Among 15 crystals of three elements, which one has a formation energy of -0.778 eV/atom, within 0.100 eV/atom? I find out with MACE-MPA-0+D3(BJ) calculations in MACE, one crystal at a time.

The mean atomic mass of each candidate is already known and listed below.

```
candidate	structure	mean atomic mass (u)
SnSeS	P-3m1	76.6
Mg3Zn2O5	I4/mmm	28.4
MgCd3O4	Pm	53.2
As2TeS2	I4_1md	68.3
Mg2TeSe	R-3m	63.8
TlPbI3	cubic perovskite	158.5
Li8SnO6	P6_3cm	18.0
HgSiO3	C2/m	55.3
AlGa2Sb3	P3m1	88.6
Mg3Se2S	P3m1	43.8
LaLuS3	P2_1/m	82.0
HfSiO4	Cmmm	45.1
LiTaO3	R-3c	47.2
Ca4As2O	I4/mmm	46.6
Hf2SeS3	Cm	88.7
```

Earlier results for crystals of three elements show that those with a higher mean atomic mass mostly have a higher formation energy. I use this to choose the next candidate. The first candidate is HfSiO4, and its formation energy comes out as -3.190 eV/atom. This is too low, so I take a crystal with a higher mean atomic mass next: TlPbI3, whose mean atomic mass is 158.5 u. It gives -0.810 eV/atom. This is the crystal I was after, which ends the search.